To find the share of Ag replaced by Na that brings the mean nearest-neighbour distance of LiAg3O2 (Ibam) to 2.126 Å (within 0.003 Å), a series of PBE calculations was run in Quantum ESPRESSO 7.5. Only the following settings can be checked: 0, 33.3, 66.7, 83.3 and 100 %.

Run 1 was made at 100 % and gave 2.168 Å.

The first run used the setting at one end of the range, and its value came out too high. Only settings on one side remain, so 66.7 % is next. It gives 2.127 Å. That is within tolerance of the target, so the search stops here.